This part of the work searches over pressure for PtRu (WC type) until its lattice parameter c matches 4.3644 Å to within 0.0020 Å, using r2SCAN calculations in GPAW. We can carry out the calculations at 0, 2, 4, 6 and 8 GPa, and at no other settings.

First up is the run at 0 GPa, which gives 4.3927 Å. So far the result is too high. Since pressure usually shortens the lattice parameters, we moved to 4 GPa next, and that gave 4.3760 Å. Drawing a straight line through the last two results puts the target near 6.8 GPa. We ran the closest available setting, 6 GPa, and got 4.3680 Å. The last step helped but did not reach the target, so we continued to 8 GPa. The result is 4.3603 Å. Between the neighbouring settings 6 GPa and 8 GPa lies the target of 4.3644 Å, and neither result lands within the tolerance. The nearest is 6 GPa at 4.3680 Å. For reference, a straight line through both results hits 4.3644 Å at about 6.9 GPa.